Here, 11 crystals that contain lanthanum are candidates, and the task is to find one whose volume per atom is 16.10 Å³, within 0.60 Å³. Volume per atom is calculated for each in turn with LDA in VASP. The table lists the mean atomic mass of each candidate, which is already known.

| candidate | mean atomic mass (u) |
|---|---|
| LaGa3Pd (I-4m2) | 91 |
| La2ScFeO6 (P4/mmm) | 47 |
| La2LuAlO6 (R-3) | 58 |
| Ba2LaTaO6 (P4/mmm) | 69 |
| La2AlRuS6 (P4/mmm) | 60 |
| LaYO3 (Pnma) | 55 |
| LaCo3B (Pm-3m) | 65 |
| LaAlPb (I4_1md) | 124 |
| La2ZnGaAg4 (R-3m) | 106 |
| La4Bi3 (I-43d) | 169 |
| La2ScNb (Pmm2) | 104 |

Earlier results for crystals that contain lanthanum show that those with a higher mean atomic mass mostly have a larger volume per atom, and this guides the choice.

The search begins with La2ScNb, which gives 24.53 Å³.

Since the result is too high, La2LuAlO6 is chosen for its lower mean atomic mass (58 u). It gives 12.28 Å³.

From a linear estimate through the last two results, the target lies near a mean atomic mass of 72 u. The closest remaining candidate is Ba2LaTaO6, at 69 u, giving 16.01 Å³.

That value lies within the tolerance, and the search among crystals ends here after three runs.